**On the thickness of a film with (110) faces required for a chosen ionisation energy in GaSb (zinc blende)**

The aim is to find the thickness of a film with (110) faces at which GaSb (zinc blende) has an ionisation energy of 4.587 eV, to within 0.006 eV. Each run uses PBE in the unnamed code. Results can be obtained at 6.6, 8.8, 11 and 13.2 Å, but not at intermediate settings.

Run one is made at 11 Å and gives 4.498 eV.

This is too low, and one run does not show which direction to take. A second run at 13.2 Å gives 4.479 eV.

The last step went the wrong way. The next run is therefore at 8.8 Å, on the other side, and gives 4.533 eV.

Since the last change fell short of the target, the search goes further, to 6.6 Å. It yields 4.590 eV.

The search ends here, after four runs. The result is within the tolerance.